Selecting one of the crystals of space group Pm-3m that contain boron by maximum zone-centre phonon frequency without LO shift

Among 10 crystals of space group Pm-3m that contain boron, I searched for one with a maximum zone-centre phonon frequency without LO shift within 40.00 cm⁻¹ of 510.72 cm⁻¹, calculating the candidates one at a time with MACE-MPA-0 in MACE. Values of the bulk modulus from earlier calculations are available for all candidates. They are listed here.

```
candidate  bulk modulus (GPa)
Mg3InB                   56.1
CaB6                    148.6
Sc3BBi                   65.2
LaB6                    202.1
Li3InB                   28.7
GdNi3B                  132.0
PrB6                    197.9
CeB6                    185.5
BaB6                    167.4
LaSc3B                   54.1
```

For crystals of space group Pm-3m that contain boron, earlier results indicate that a higher bulk modulus mostly goes with a higher maximum zone-centre phonon frequency without LO shift, and I chose the candidates with this in mind.

1. A first run for CeB6 gives 1316.75 cm⁻¹.
2. Since the result is too high, the next candidate has a lower bulk modulus. I chose Sc3BBi (65.2 GPa), which gives 356.01 cm⁻¹.
3. Too low, so I looked for a higher bulk modulus and took GdNi3B (132.0 GPa). The result is 517.71 cm⁻¹.

This crystal is the one I was looking for.